# The biaxial strain in the (001) plane at which TiSiO4 (F-43m) reaches a target in-plane stress

The question here is which biaxial strain in the (001) plane sets the in-plane stress of TiSiO4 (F-43m) to -1.150 GPa, within 0.100 GPa, and we answer it with LDA+U calculations in SIESTA. Calculations are possible at -1.5, -0.75, +0.75 and +1.5 % and at no intermediate or further settings.

A first calculation at -0.75 % gives -0.594 GPa. The value so far is too high. Since more stretching needs more tensile stress, the next run moves to -1.5 %, which gives -1.184 GPa. The value falls within the tolerance, and the search concludes here. For exactly -1.150 GPa, interpolation between the runs suggests about -1.457 %.